Among 15 crystals that contain boron, one is sought whose formation energy equals 0.32 eV/atom within 0.06 eV/atom. The candidates are calculated one after the other with LDA in GPAW. Earlier calculations provide the mean nearest-neighbour distance for every candidate, as shown below.

| candidate | structure | mean nearest-neighbour distance (Å) |
|---|---|---|
| AlB3N4 | P-43m | 1.63 |
| Al6GaBP8 | P1 | 2.23 |
| AlIn2B3As6 | Cm | 2.18 |
| MoB | WC type | 2.24 |
| GaBPN | P3m1 | 1.76 |
| MgB2 | P6/mmm | 1.99 |
| InBPN | P3m1 | 1.80 |
| Re3B | Cmcm | 2.20 |
| GaBP2 | P3m1 | 2.07 |
| GaBSb2 | P3m1 | 2.35 |
| B3SbAs2 | P3m1 | 2.07 |
| AlBBiAs | P3m1 | 2.26 |
| Al5BN6 | P3m1 | 1.79 |
| AlBPN | P3m1 | 1.75 |
| TaB2 | P6/mmm | 1.98 |

Among crystals that contain boron, a larger mean nearest-neighbour distance has in earlier results mostly gone with a higher formation energy, and the search is guided accordingly.

1. The first candidate is MgB2, whose formation energy comes out as −0.15 eV/atom.
2. As the value falls short of the target, the next candidate should have a larger mean nearest-neighbour distance. This is AlIn2B3As6, at 2.18 Å, which gives 0.08 eV/atom.
3. The result lies below the target. The next choice is therefore AlBBiAs, whose mean nearest-neighbour distance of 2.26 Å is larger. Its result is 0.29 eV/atom.

This lies within the tolerance, and the crystal is accordingly the one sought.